## Tuning the minimum direct gap of MoO3 (single layer) through the strain along the line at right angles to a shortest lattice vector under uniaxial stress

The target for MoO3 (single layer) is a minimum direct gap of 3.692 eV, within 0.020 eV. The setting to find is the strain along the line at right angles to a shortest lattice vector under uniaxial stress, and HSE03 calculations in VASP 6.6.1 are used for it. All structures had been relaxed with PBE before these calculations. Only a fixed set of settings can be run here: -1, -0.5, 0, +0.5 and +1 %.

The first run, at 0 %, gives 3.860 eV. That is too high. One run alone does not tell which way to go, so the next is at -1 %. It gives 3.643 eV. The target is crossed somewhere between -1 % and 0 %, so we try -0.5 %. The result is 3.754 eV. No available setting hits 3.692 eV. It lies between the results of the neighbouring settings -1 % and -0.5 %, and both miss the tolerance. Closest is -1 % at 3.643 eV. By linear interpolation, the target would be reached at about -0.78 %.